Task: determine the pressure for which the lattice parameter b of Si2GeO6 (C222) equals 8.709 Å to within 0.040 Å, using PBE+D3(BJ) calculations in CP2K 2026.2. Calculations can only be run at the following settings: 0, 3, 6 and 12 GPa.

Run 1 at 0 GPa: 9.019 Å. The current result is too high. Given that pressure usually shortens the lattice parameters, 3 GPa is the sensible next choice, and it yields 8.878 Å. A straight line through the two latest results meets the target near 6.6 GPa, so the next run is at 6 GPa: 8.709 Å. That lies within the tolerance, and the search is complete after three runs.